# Matching a required c-axis phonon-limited hole mobility at 300 K within crystals that contain strontium

Among 10 crystals that contain strontium, one with a c-axis phonon-limited hole mobility at 300 K of 55 cm²/(V s) (tolerance 4 cm²/(V s)) is sought. The c-axis phonon-limited hole mobility at 300 K is calculated candidate by candidate using r2SCAN in VASP. Mobilities combine HSE06 bands (VASP) with GGA electron–phonon couplings (Quantum ESPRESSO). The candidates and their effective hole mass, taken from earlier calculations, are shown below.

| candidate | structure | hole mass (mₑ) |
|---|---|---|
| SrAg2Se2 | P-3m1 | 0.30 |
| SrCa2Se3 | P-3m1 | 0.44 |
| SrCa2Sb2 | P-3m1 | 0.50 |
| SrCa2P2 | P-3m1 | 0.78 |
| SrSbH | R3m | 0.25 |
| SrMgTe2 | R-3m | 0.34 |
| SrCa2Te3 | P-3m1 | 0.36 |
| SrMg2Sb2 | P-3m1 | 0.26 |
| SrAsH | R3m | 0.29 |
| SrCa2As2 | P-3m1 | 0.61 |

Candidates are picked using a trend seen in earlier results for crystals that contain strontium, where a larger effective hole mass mostly goes with a lower c-axis phonon-limited hole mobility at 300 K.

First, SrAsH is calculated: 81 cm²/(V s).

This is too high, so a crystal with a larger effective hole mass is tried next: SrCa2Te3, whose effective hole mass is 0.36 mₑ. It gives 64 cm²/(V s).

The last two results, joined by a straight line, reach the target at an effective hole mass of approximately 0.40 mₑ. The next candidate is therefore SrCa2Se3 (0.44 mₑ), giving 37 cm²/(V s).

Search closed after three runs. On the evidence gathered, the wanted effective hole mass should lie between 0.36 mₑ and 0.44 mₑ. None of the candidates not yet calculated falls in that window. Of those calculated, SrCa2Te3 came nearest, at 64 cm²/(V s).